Adjusting the uniaxial stress of Ti2RuMo2 (I4/mmm) by varying the strain along [100] under uniaxial stress

Target: a uniaxial stress of -9.94 GPa for Ti2RuMo2 (I4/mmm), within 0.90 GPa, reached by adjusting the strain along [100] under uniaxial stress. Method: r2SCAN, in VASP. The possible settings for a run are limited to -2.4, -1.2, +1.2 and +2.4 %, so the answer has to be found among these values.

The first run, at +2.4 %, gives 8.42 GPa. So far the result is too high. It is known that more stretching needs more tensile stress. The search therefore continues with +1.2 %, and the calculation returns 4.35 GPa. Assuming a straight-line dependence through the last two runs, the target would be met at about -3.0 %. At -2.4 %, the nearest available setting, the result is -9.50 GPa. With this the target of -9.94 GPa is met within the tolerance, and the search is complete.